**The surface energy across films that contain aluminium and how to locate a target value**

Here we search 8 films that contain aluminium for a surface energy of 2.774 J/m² within 0.080 J/m². We run PBEsol calculations in the unnamed plane-wave code, one candidate after the other.

The following table gives the mean nearest-neighbour distance for each candidate, as obtained in earlier calculations.

```
candidate          crystal structure    film  mean nearest-neighbour distance (Å)
Al6NiCuPt2(11-20)               P3m1   8.3 Å                                 2.46
TiAl4Co(010)                    Amm2   3.9 Å                                 2.44
TiAlCoRu(110)                  F-43m   4.2 Å                                 2.39
AlSb(010)                         Cm   9.6 Å                                 2.69
Li3AlGa2O6(010)                   Cm   4.6 Å                                 1.77
Al4CoNiRu2(100)               I4/mmm  10.4 Å                                 2.48
Al5Co2NiIr2(110)                P2/m   7.9 Å                                 2.42
AlInSbAs(11-20)                 P3m1  17.3 Å                                 2.55
```

The search is guided by a trend seen in earlier results for films that contain aluminium, where a larger mean nearest-neighbour distance mostly goes with a lower surface energy.

1. Our first calculation is for TiAl4Co(010), with a result of 1.615 J/m².
2. The result is below the target, so the next candidate should have a smaller mean nearest-neighbour distance. We take Al5Co2NiIr2(110), whose mean nearest-neighbour distance is 2.42 Å, and get 2.795 J/m².

So Al5Co2NiIr2(110) is the crystal we were looking for, with 2.795 J/m², found in two runs.